Search among 16 crystals of three elements for a minimum direct gap of 6.846 eV, tolerance 0.200 eV. Method: r2SCAN0 in VASP, one candidate per run. The input structures had already been relaxed using r2SCAN. The mean atomic mass of each candidate is already known:

```
candidate  structure  mean atomic mass (u)
MgHg2O3         P3m1                 78.91
GaIn4As5         I-4                 90.36
AlIn3O6          R-3                 46.74
TiSnO4          Pnc2                 38.43
AlIn2N3         P3m1                 49.77
Sc2InN3        P-3m1                 41.13
Na2SiO3       Cmc2_1                 20.34
GaIn4Sb5         I-4                113.78
LaNbS4        I4_1/a                 60.01
TaVO5           P2/m                 44.56
ScIn2N3         P3m1                 52.77
Al3InO6          R-3                 29.18
BaAsH            R3m                 71.09
PtSnS4          Imma                 73.67
AlIn2N3         C2/m                 49.77
SrAl2P2     P6_3/mmc                 40.71
```

In earlier results for crystals of three elements, mean atomic mass and minimum direct gap mostly move in opposite directions. A higher mean atomic mass points to a smaller minimum direct gap. The next candidate is picked on that basis.

GaIn4As5 is calculated first and gives 1.365 eV. Too low. We choose Na2SiO3, with a lower mean atomic mass of 20.34 u. It gives 7.158 eV. The last two results, on a straight line, point to a mean atomic mass of about 24.11 u. Al3InO6 (29.18 u) is nearest and gives 6.978 eV. This crystal fits the target 6.846 eV. The search ends here, after three runs.